Screening crystals that contain thallium by Young's modulus

We want a crystal with a Young's modulus of 32.40 GPa, to within 2.00 GPa, from a list of 10 crystals that contain thallium. The calculations, with PET-MAD-S 1.6 in UPET, go one candidate at a time.

Earlier calculations already provide the formation energy of each candidate, as listed below.

```
candidate	structure	formation energy (eV/atom)
TlCuSeS	Pmm2	-0.3233
Na8Tl2Br2ClF7	Pm	-2.3659
Li3TlSe3	Pm-3m	-0.8338
Tl2BiSbTe4	C2/m	-0.3268
AlGa3TlP5	R3m	-0.3955
CsTlBrF	P4mm	-1.9399
Tl2BrCl	P4/mmm	-1.1401
TlHgCl3	cubic perovskite	-0.9143
CsTlCl2	P-3m1	-1.7032
GaTlAsP	R3m	-0.1075
```

Among crystals that contain thallium, a higher formation energy has mostly gone together with a higher Young's modulus in earlier results, and the search makes use of this.

We start with GaTlAsP. Its Young's modulus is 73.69 GPa. The result is above the target. Turning to a crystal with a lower formation energy, we pick Tl2BrCl (-1.1401 eV/atom) and get 23.02 GPa. Following a straight line through the latest pair of results gives a formation energy of about -0.9489 eV/atom. At -0.9143 eV/atom, TlHgCl3 is the closest candidate left, and it gives 32.31 GPa. This is close enough to the target of 32.40 GPa, so this crystal is the one the search was looking for, found after three runs.